The question is which biaxial strain in the (0001) plane gives K3Cu3As2 (R-3m) a density of 3.60 g/cm³, to within 0.01 g/cm³, and it is answered by PBE calculations in VASP. Calculations are available only at -3, -1.5, 0, +1.5 and +3 %, so the answer has to be chosen from among these settings.

The search opens with a run at -3 %, which gives 3.88 g/cm³. The result up to now is too high. It is known that stretching a crystal usually lowers its density, so the setting should be changed in that sense, and we therefore try -1.5 %, obtaining 3.81 g/cm³.

A straight line through the last two runs reaches the target at about +3.0 %. The nearest available setting is +3 %, which gives 3.60 g/cm³. With this result inside the tolerance, the search is finished.